Task: tune the thickness of a film with (110) faces until GaAs (zinc blende) has an ionisation energy of 4.917 eV, within 0.004 eV. All runs are PBE in GPAW. The available settings are limited to 6.1, 10.2, 14.2 and 18.3 Å, and the answer must be sought among these.

We started at 18.3 Å and got 4.905 eV. First run was at the edge of the available settings, and the value fell short. That leaves only settings on one side to try. Running 14.2 Å next: 4.915 eV. That is within the tolerance, so the search stops here after two runs.